We seek, among 12 films with (10-11) faces, a crystal whose surface energy is 1.92 J/m², to within 0.07 J/m². Candidates are calculated one after another with PBE in VASP. The following table gives the mean nearest-neighbour distance of the candidates. The values come from earlier calculations.

| candidate | crystal structure | film | mean nearest-neighbour distance (Å) |
|---|---|---|---|
| PdIr(10-11) | R-3m | 4.8 Å | 2.64 |
| Pt3Te4(10-11) | R-3m | 6.9 Å | 2.62 |
| LaAl2Pb2(10-11) | P-3m1 | 10.9 Å | 2.95 |
| Bi(10-11) | R-3m | 11.3 Å | 3.12 |
| GeSb2Te4(10-11) | R-3m | 3.7 Å | 2.92 |
| BaCd2P2(10-11) | P-3m1 | 3.4 Å | 2.72 |
| Sb(10-11) | R-3m | 18.0 Å | 2.96 |
| Al4C3(10-11) | R-3m | 5.8 Å | 1.94 |
| CaZn2Sb2(10-11) | P-3m1 | 10.4 Å | 2.76 |
| BaMg2Sb2(10-11) | P-3m1 | 11.2 Å | 2.95 |
| AgAu4(10-11) | R-3m | 10.1 Å | 2.85 |
| Al2O3(10-11) | R-3c | 7.9 Å | 1.78 |

Among films with (10-11) faces, a larger mean nearest-neighbour distance has in earlier results mostly gone together with a lower surface energy. The search draws on this tendency.

We begin with BaCd2P2(10-11), which gives 0.43 J/m². The next candidate, Al2O3(10-11), has a smaller mean nearest-neighbour distance of 1.78 Å, since the last result was too low. It gives 1.97 J/m². This value is close enough to the target of 1.92 J/m². The search among the crystals ends here.